Here is how I looked for the pressure that brings the lattice parameter c of SiPbP2 (R3m) to 25.182 Å, within 0.060 Å. All runs used rev-vdW-DF2 in Quantum ESPRESSO. Only 0, 1, 2 and 3 GPa are available as settings for these runs.

I started at 0 GPa, which gave 25.744 Å.

With the current value too high, and given that pressure usually shortens the lattice parameters, the sensible next step was 1 GPa. It produced 25.186 Å.

That was close enough, so the search ended after two runs.